**Share of W replaced by Mo needed for a given band gap of WTeS (single layer)**

Which share of W replaced by Mo gives WTeS (single layer) a band gap of 2.35 eV, within 0.01 eV? Runs with PBE0@PBE in GPAW 26.7.0 are used to find it. The input structures had been relaxed with r2SCAN. Runs are available only at 0, 25, 50, 75 and 100 %.

Run one is at 50 % and gives 2.24 eV.

This lies below the target. A single run cannot show the trend, so the next run is at 75 %. The result is 2.20 eV.

The step went the wrong way, so the search turns back. The run at 25 % gives 2.29 eV.

The direction was right, and the step was too small. At 0 %, further on, the result is 2.35 eV.

The search finished after four runs. The last result is within the tolerance.